The question: which of 15 crystals that contain lanthanum has a formation energy of −3.1057 eV/atom, within 0.1000 eV/atom? The formation energy is calculated with PBE in CP2K 2026.2, one candidate at a time.

Previous calculations already give one property for each candidate. That property is the volume per atom. The table shows it.

\begin{tabular}{lr}
\hline
candidate & volume per atom (Å³) \\
\hline
LaGe2 (I4\_1/amd) & 24.90 \\
KLaZr2O6 (I-42m) & 14.14 \\
LaPdRuSn2 (I-4m2) & 23.30 \\
CaLa2TiO6 (P2\_1/c) & 13.93 \\
LaLuTl2S4 (C2/m) & 27.84 \\
La2Al3BiO9 (Cmmm) & 11.10 \\
LaNiC2 (Amm2) & 14.13 \\
La2TiPbO6 (R-3) & 15.43 \\
LaYTa2O8 (C2) & 13.25 \\
La2Sb (I4/mmm) & 33.64 \\
LaSn3 (Cu3Au type) & 28.73 \\
LaLuCu2O4 (C2/m) & 16.78 \\
LaPt2Si2 (I4/mmm) & 18.62 \\
LaYPt4Si4 (P4mm) & 18.01 \\
La2ScAlO6 (P4/mmm) & 12.36 \\
\hline
\end{tabular}

We know something from earlier results. In crystals that contain lanthanum, the formation energy is mostly higher when the volume per atom is larger. The search uses this.

We start with LaSn3. The result is −0.5198 eV/atom. The last result is too high. So the next candidate has a smaller volume per atom: LaYTa2O8, at 13.25 Å³. It gives −3.2796 eV/atom. Linear estimate from the last two results: volume per atom about 14.23 Å³. Closest remaining candidate KLaZr2O6 (14.14 Å³) gives −3.1639 eV/atom. This is the crystal we were looking for. Its result matches the target, −3.1057 eV/atom.